For Ga8As7P (Cm), the shear strain between [001] and [010] is sought at which the band gap comes to 0.252 eV (within 0.007 eV). The runs use PBE in VASP. Runs are possible only at the following settings: 0, +1.8, +3.6 and +5.4 %.

A first run at 0 % yields 0.305 eV. An extreme setting was tried first, and its value is too high. The search therefore moves to the remaining side, starting with +1.8 %, which yields 0.255 eV. That is within the tolerance. The search stops here, after two runs.